**Worked example: the biaxial strain in the (001) plane at which RuWO4 (Cmmm) reaches a given in-plane stress**

At what biaxial strain in the (001) plane does the in-plane stress of RuWO4 (Cmmm) reach 5.7 GPa, to within 0.9 GPa? We answer this with calculations using PBE in VASP. Runs are available at -2.4, -1.2, +1.2 and +2.4 % only, so the answer must be sought among these settings.

A first calculation at −2.4 % yields −8.1 GPa. Our value is too low at this stage. Since more stretching needs more tensile stress, the next setting to try is +1.2 %, and it gives 5.1 GPa. The value is now close enough to 5.7 GPa, and no further runs are needed.